**How the in-plane stress of AlGaAsP (P3m1) depends on biaxial strain in the (0001) plane: status of the search**

The aim of this search is the biaxial strain in the (0001) plane that brings the in-plane stress of AlGaAsP (P3m1) to -0.845 GPa within 0.200 GPa. All runs use LDA in GPAW. I can only run calculations at the following settings: -1, -0.5, +0.5 and +1 %.

I started at +0.5 %, which gives 0.927 GPa.

The value so far was too high. Since more stretching needs more tensile stress, I moved to -0.5 %, on the side this points to, and obtained -0.960 GPa.

Since this is within the tolerance, no further runs were needed.